**Finding the biaxial strain in the (001) plane at which SrZrAl2O6 (Imm2) reaches a target density**

For SrZrAl2O6 (Imm2), the aim is to find the biaxial strain in the (001) plane at which the density comes to 5.21 g/cm³, within 0.01 g/cm³, using rigid-ion Morse calculations in LAMMPS. Only the settings -0.8, 0, +0.8 and +1.6 % were available for the runs.

With 0 % as the first setting, the result is 5.19 g/cm³. It is known that stretching a crystal usually lowers its density. With the present value too low, the next run therefore uses -0.8 %, which yields 5.25 g/cm³. No setting reaches the target. The neighbouring settings -0.8 % and 0 % give results on either side of 5.21 g/cm³, but neither lies within the tolerance. The closer of the two is 0 %, with 5.19 g/cm³. A straight line between the two results reaches the target at about -0.27 %.